The aim was to find which of 12 crystals of four elements had a density of 8.638 g/cm³, within 0.300 g/cm³. The density was calculated for one candidate at a time with PBEsol in VASP. The table below gives the known mean atomic mass of each candidate.

```json
[
  {"candidate": "In2AgAu2Pd5 (Pm)", "mean atomic mass (u)": 126.35},
  {"candidate": "Ti2Ta2NiIr5 (P4mm)", "mean atomic mass (u)": 147.74},
  {"candidate": "ZrHf2NbSi4 (Pmm2)", "mean atomic mass (u)": 81.68},
  {"candidate": "TaSiSnC (P3m1)", "mean atomic mass (u)": 84.94},
  {"candidate": "Ga5InSb3P3 (Cm)", "mean atomic mass (u)": 76.80},
  {"candidate": "Ba2TaBiO6 (Pmm2)", "mean atomic mass (u)": 76.06},
  {"candidate": "SrLi4Se2Br2 (P4/mmm)", "mean atomic mass (u)": 48.13},
  {"candidate": "Mg6CdHgF16 (C2/m)", "mean atomic mass (u)": 31.78},
  {"candidate": "Sb4Te3Se2S (Cm)", "mean atomic mass (u)": 105.98},
  {"candidate": "Al8Co3Cu3Rh2 (Pmm2)", "mean atomic mass (u)": 49.32},
  {"candidate": "Ba2ZrMoO6 (Fm-3m)", "mean atomic mass (u)": 55.78},
  {"candidate": "AlGa2AsP2 (Imm2)", "mean atomic mass (u)": 50.55}
]
```

For crystals of four elements, earlier results indicated that the density is mostly higher where the mean atomic mass is higher. This was used to pick candidates. First, Ti2Ta2NiIr5 was calculated, giving 16.565 g/cm³. This was too high, so a crystal with a lower mean atomic mass came next: Ba2TaBiO6, with a mean atomic mass of 76.06 u. It gave 7.273 g/cm³. From the last two results, a straight line pointed to a mean atomic mass of about 86.59 u. The remaining crystal closest to this was TaSiSnC, with 84.94 u. Its result was 8.582 g/cm³. The value was within the tolerance, so this crystal was taken as the result of the search.